PtSe2 (CdI2 type): determination of the biaxial strain in the (0001) plane that yields a specified mean nearest-neighbour distance

The target is a mean nearest-neighbour distance of 2.5349 Å ± 0.0010 Å for PtSe2 (CdI2 type). The biaxial strain in the (0001) plane is varied, and each setting is evaluated with PBE+D3(BJ) in VASP. The runs are restricted to the settings 0, +1, +2 and +3 %.

The search was started at 0 %, where a value of 2.5261 Å was obtained. As the result is too low and stretching a crystal usually moves its atoms apart, the search was moved accordingly. With +2 %, 2.5435 Å was obtained. A straight line through the last two runs reaches the target at about +1.0 %. The nearest available setting, +1 %, gave 2.5345 Å. The required value of 2.5349 Å is reproduced within the tolerance. No further settings were tried.